Problem: find the strain along [001] under uniaxial stress for which the calculated minimum direct gap of YTaGe2O8 (I-4m2) lies within 0.030 eV of 3.585 eV. Method: PBEsol, in VASP. Only the following settings are available for runs: 0, +1.5, +3 and +4.5 %.

At 0 %, the starting point, the result is 3.733 eV.

The result at the extreme setting exceeds the target, which leaves settings on a single side. Of these, +1.5 % is the next to run, and it returns 3.592 eV.

That is within the tolerance, and the search is complete.